Goal: a maximum zone-centre phonon frequency without LO shift of 711.23 cm⁻¹, within 20.00 cm⁻¹, among 11 crystals that contain barium. Method: MACE-MPA-0 in MACE, applied to one candidate after another.

For each candidate, earlier calculations provide the bulk modulus. These values are collected below.

```json
[
  {"candidate": "Ba3Hf2SnO9", "structure": "P4/mmm", "bulk modulus (GPa)": 149},
  {"candidate": "BaSr2Ti3O9", "structure": "P-3m1", "bulk modulus (GPa)": 174},
  {"candidate": "Ba3Nb2SnO9", "structure": "P4/mmm", "bulk modulus (GPa)": 130},
  {"candidate": "BaSiO3", "structure": "cubic perovskite", "bulk modulus (GPa)": 180},
  {"candidate": "Ba3FeN3", "structure": "P6_3/m", "bulk modulus (GPa)": 45},
  {"candidate": "BaSrZn2Ge2", "structure": "P-6m2", "bulk modulus (GPa)": 43},
  {"candidate": "Ba2SnPbO6", "structure": "Fm-3m", "bulk modulus (GPa)": 120},
  {"candidate": "BaHfS3", "structure": "cubic perovskite", "bulk modulus (GPa)": 69},
  {"candidate": "Ba2SrSn3O9", "structure": "P-3m1", "bulk modulus (GPa)": 135},
  {"candidate": "Ba2CdO3", "structure": "Pnma", "bulk modulus (GPa)": 70},
  {"candidate": "Ba2CeSnO6", "structure": "P4/mmm", "bulk modulus (GPa)": 114}
]
```

For crystals that contain barium, bulk modulus and maximum zone-centre phonon frequency without LO shift tend to rise together. A higher bulk modulus mostly means a higher maximum zone-centre phonon frequency without LO shift. This trend steers the search.

We calculate BaHfS3 first. Its maximum zone-centre phonon frequency without LO shift is 299.11 cm⁻¹. The result is too low. BaSr2Ti3O9 has a higher bulk modulus, namely 174 GPa. It comes out at 771.28 cm⁻¹. The linear estimate from the last two results is a bulk modulus of about 161 GPa. Among the remaining candidates, Ba3Hf2SnO9 is nearest, with 149 GPa. The result is 705.56 cm⁻¹. This crystal is the one sought. The search took three runs.